We look for the biaxial strain in the (100) plane that gives BaZnSO (Cmcm) a band gap of 2.126 eV, within 0.008 eV. Each run is a PBEsol calculation in GPAW. Runs were possible at a fixed set of settings only. These were 0, +1.2, +2.4 and +3.6 %.

A first calculation at +1.2 % gives 2.198 eV.

The result is above the target. We need a second point to learn the direction. At +2.4 %, we get 2.258 eV.

Draw a straight line through the last two points. It reaches the target near -0.2 %. At 0 %, the nearest option, the result is 2.120 eV.

That is within the tolerance, and the search ends.